At which biaxial strain in the (001) plane the density of Hf2TiVN4 (P2/m) reaches 10.22 g/cm³, within 0.02 g/cm³, is determined below by a series of PBE calculations in the unnamed code. The available runs are restricted to the settings -2.4, -1.6, -0.8 and 0 %.

The search starts at 0 %, where the result is 10.01 g/cm³. It is known that stretching a crystal usually lowers its density. With the present value too low, the appropriate next setting is -1.6 %, and it gives 10.22 g/cm³. The result agrees with the target of 10.22 g/cm³ within the tolerance, so no further run is needed.